Here is a search problem. For AlCuO2 (P6_3/mmc), at which biaxial strain in the (0001) plane does the minimum direct gap come to 2.525 eV within 0.007 eV? The runs use PBEsol in VASP 6.6.1. Keep in mind that results can be obtained for -2, -1, 0, +1 and +2 % only, so those are the settings we can check.

Our first try is at −1 %, and it comes out at 2.489 eV. The value is below the target, but a single run does not show the direction. A second run at +1 % gives 2.554 eV. From the last two results, a straight line suggests about +0.1 %. So we try 0 %, the nearest available setting. The result is 2.521 eV. We are within the tolerance now, and the search stops.